This section looks among 11 films with (11-20) faces for one whose surface energy lies within 0.080 J/m² of 2.252 J/m². Each candidate was calculated in turn with MACE-MPA-0 in MACE.

For each candidate, the mean nearest-neighbour distance was already available from earlier calculations. These values are as follows.

<table>
<tr><th>candidate</th><th>crystal structure</th><th>film</th><th>mean nearest-neighbour distance (Å)</th></tr>
<tr><td>ZrHgS3(11-20)</td><td>R-3c</td><td>9.9 Å</td><td>2.4322</td></tr>
<tr><td>Pb2TeSe(11-20)</td><td>R-3m</td><td>6.8 Å</td><td>3.0628</td></tr>
<tr><td>NbAlN2(11-20)</td><td>P-3m1</td><td>5.8 Å</td><td>1.9698</td></tr>
<tr><td>Al2NiAg(11-20)</td><td>R-3m</td><td>4.2 Å</td><td>2.5200</td></tr>
<tr><td>MgZnCd2S4(11-20)</td><td>P3m1</td><td>8.0 Å</td><td>2.4145</td></tr>
<tr><td>MoP(11-20)</td><td>WC type</td><td>9.7 Å</td><td>2.4010</td></tr>
<tr><td>Sn3Te2Se(11-20)</td><td>P-3m1</td><td>6.5 Å</td><td>3.0269</td></tr>
<tr><td>Zr3NbC2N2(11-20)</td><td>R-3m</td><td>8.1 Å</td><td>2.1945</td></tr>
<tr><td>SrMg2As2(11-20)</td><td>P-3m1</td><td>4.4 Å</td><td>2.6968</td></tr>
<tr><td>Al4NiCu2(11-20)</td><td>R3m</td><td>6.9 Å</td><td>2.5309</td></tr>
<tr><td>Nb3CN2(11-20)</td><td>P-6m2</td><td>7.5 Å</td><td>2.1447</td></tr>
</table>

In earlier results for films with (11-20) faces, those with a larger mean nearest-neighbour distance mostly had a lower surface energy. I relied on this when choosing the next candidate.

1. A first calculation for SrMg2As2(11-20) gave 0.693 J/m².
2. To bring the value up, I chose Nb3CN2(11-20), whose mean nearest-neighbour distance is smaller at 2.1447 Å. Its result was 2.185 J/m².

That places the crystal within the tolerance, and the search among the candidates ended there.